Search among films with (10-10) faces that contain oxygen for a specified band gap

For 9 films with (10-10) faces that contain oxygen, the band gap is computed one by one with r2SCAN using the unnamed code, until a value of 2.095 eV within 0.100 eV is found.

The mean nearest-neighbour distance of each candidate is known from earlier calculations and is listed in the following table.

| candidate | crystal structure | film | mean nearest-neighbour distance (Å) |
|---|---|---|---|
| AlCuO2(10-10) | P6_3/mmc | 4.9 Å | 1.8337 |
| MgCdO2(10-10) | R-3m | 5.4 Å | 1.9872 |
| MgZnO2(10-10) | R-3m | 4.3 Å | 1.8874 |
| Y2CO(10-10) | R-3m | 6.0 Å | 2.2311 |
| AlAgO2(10-10) | P6_3/mmc | 7.5 Å | 1.9292 |
| K2Ge2Pb2O7(10-10) | P-3 | 10.0 Å | 1.9552 |
| Mg3Zn2CdO6(10-10) | P31m | 14.9 Å | 1.9593 |
| HfSiO4(10-10) | P6_3mc | 5.1 Å | 1.6853 |
| Ta2NbO6(10-10) | P-3m1 | 6.3 Å | 1.9462 |

Among films with (10-10) faces that contain oxygen, those with a larger mean nearest-neighbour distance have mostly been found to have a smaller band gap. The choice is guided accordingly.

A first calculation is made for HfSiO4(10-10), giving 5.234 eV. The value exceeds the target. Next, Mg3Zn2CdO6(10-10) is chosen for its larger mean nearest-neighbour distance (1.9593 Å), and 2.083 eV is obtained. This is the crystal that was sought, and the search ends after two runs.